Finding the share of Cl replaced by Br that gives LiCl (rock salt) a target lattice parameter a

At which share of Cl replaced by Br does the lattice parameter a of LiCl (rock salt) come to 5.162 Å, within 0.020 Å? Calculations with PBE in ABINIT answer this. Results are available for 0, 25, 50, 75 and 100 %, and nowhere in between.

A first calculation at 100 % yields 5.512 Å. With the first run at an extreme setting and a result above the target, there is no room to go further out. The search continues with 75 % and obtains 5.429 Å. The last step went the right way but not far enough, so the next run goes further, to 25 %. It gives 5.258 Å. Still short of the target, though in the right direction. Going on to 0 % gives 5.161 Å. That result is close enough to 5.162 Å, and the search stops after four runs. For exactly 5.162 Å, interpolation between the runs gives a setting of about 0.3 %.